**Matching a desired density of states near the Fermi level within a set of films that contain vanadium**

Which of 10 films that contain vanadium reaches a density of states near the Fermi level of 0.852 states/eV per atom, within 0.030 states/eV per atom? To answer this, I computed the density of states near the Fermi level of one candidate at a time with PBEsol in VASP. Earlier calculations provide the mean nearest-neighbour distance for each of the candidates. These values are collected in the table below.

```
candidate           crystal structure                   film  mean nearest-neighbour distance (Å)
Zr2VN3(010)                      Immm                  6.7 Å                                 2.12
VPt3(111)                  Cu3Au type                  4.5 Å                                 2.52
VNiPt(100)                       Imm2                  4.0 Å                                 2.42
VO2(001)                       rutile                  4.2 Å                                 1.80
TaVN2(100)                       Imm2                  7.1 Å                                 2.04
NbVC(11-20)                      P3m1                  6.0 Å                                 2.00
TaVC(11-20)                      P3m1                  4.5 Å                                 2.01
V2Ni3Pt3Si3Ge(110)                  –  7 Å, V at the surface                                 2.36
NbVO4(100)                    P-42_1m                  9.4 Å                                 1.90
V2RuMo(110)                   Heusler                  4.2 Å                                 2.42
```

Within films that contain vanadium, earlier calculations show that the density of states near the Fermi level mostly rises together with the mean nearest-neighbour distance, such that a larger mean nearest-neighbour distance means a higher density of states near the Fermi level. The search followed this trend. The first candidate was TaVN2(100), for which I obtained a density of states near the Fermi level of 0.677 states/eV per atom. With the result too low, I selected Zr2VN3(010), which has a larger mean nearest-neighbour distance of 2.12 Å. It yielded 0.499 states/eV per atom. With Zr2VN3(010), the value went the wrong way, despite the rule of thumb. I conclude that the mean nearest-neighbour distance is not all that counts, and I continued with the remaining candidates. Since the result is below the target, the next candidate was V2Ni3Pt3Si3Ge(110), with a larger mean nearest-neighbour distance of 2.36 Å. This gave 0.834 states/eV per atom. This agrees with 0.852 states/eV per atom within the tolerance, so no further candidates needed to be examined.